Tuning the mean nearest-neighbour distance of MgB2 (P6/mmm) by strain along [1-100] under uniaxial stress

Using VASP 6.6.1 and PBE, a series of runs was performed on MgB2 (P6/mmm) to locate the strain along [1-100] under uniaxial stress at which its mean nearest-neighbour distance equals 2.0286 Å within 0.0008 Å. Only the following settings can be computed: 0, +1.5, +3 and +4.5 %.

At 0 %, the initial calculation yields 2.0167 Å. So far the value is too low. It is known that stretching a crystal usually moves its atoms apart. The search therefore continues with +1.5 %, and the result is 2.0228 Å.

A linear estimate from the last two results places the target near +2.9 %, so the next run is made at +3 %, yielding 2.0286 Å. This result is close enough to the target, within the stated tolerance, and the search ends at this point.